This section determines, by PBE calculations in VASP, the biaxial strain in the (001) plane that brings the density of SrLi3AlTe4 (P-43m) to 3.66 g/cm³ within 0.01 g/cm³. Only the settings -2, -1, 0, +1 and +2 % can be computed.

Run 1: at 0 %, result 3.74 g/cm³. It is known that stretching a crystal usually lowers its density. With the present value too high, the next run uses +1 % and gives 3.70 g/cm³.

The linear estimate based on the last two runs is +2.0 %. At +2 %, the nearest setting available, the result is 3.66 g/cm³. The result lies within the tolerance, so the search ends here.